The question considered here is at which share of Al replaced by Ga the formation energy of Al2AsP (Pmn2_1) reaches -0.515 eV/atom, to within 0.010 eV/atom. It is answered by calculations with LDA in CP2K. Only the settings 0, 25, 50, 75 and 100 % are accessible to calculation.

At 0 %, the starting point, the result is -0.565 eV/atom.

The first run used a setting at one end of the available range, and its result was too low. Only settings on one side therefore remain, and the next run uses 25 %, which gives -0.517 eV/atom.

This result agrees with the target of -0.515 eV/atom within the tolerance, and the search ends after two runs.